# Band gap across crystals that contain bromine: search for a target value

I wanted to find which of 15 crystals that contain bromine has a band gap of 0.947 eV, within 0.200 eV, calculating the band gap for one candidate at a time with HSE06@PBE in GPAW. I took the structures from an earlier relaxation at the PBE+D3(BJ) level.

For every candidate, the mean atomic mass was known beforehand. It is listed below.

```
candidate           mean atomic mass (u)
Mg2BrCl3 (Pm)                         39
MgZnBr4 (C2/m)                        68
MoAsBr (R3m)                          84
Br2Cl3F3 (Cm)                         40
K2CaH2Br2 (P4/mmm)                    40
YTaBr4Cl4 (P2)                        73
ZnCdBr4 (C2/m)                        83
RbNaBr2O8 (R3m)                       33
Mg2Br3Cl (Cm)                         54
Al2PBr (R3m)                          41
Zn3CdBr2Cl6 (P3m1)                    57
RbKBr2O8 (R3m)                        34
As4Se2S2Br3Cl (Pm)                    66
ZrBr3Cl (P1)                          73
RbLiBr2O8 (R3m)                       32
```

For crystals that contain bromine, earlier results show that a higher mean atomic mass mostly goes with a smaller band gap, and I choose the next candidate on that basis. I started with As4Se2S2Br3Cl and obtained 1.867 eV. Since the value exceeds the target, I took YTaBr4Cl4, whose mean atomic mass is higher at 73 u. The result was 2.701 eV. Contrary to the rule of thumb, YTaBr4Cl4 lies further from the target. The mean atomic mass is evidently not all that counts, and I went on with further candidates. To bring the value down, I picked MoAsBr, with a higher mean atomic mass (84 u), and got 0.899 eV. This is the crystal the search was meant to find, and no further candidates need checking.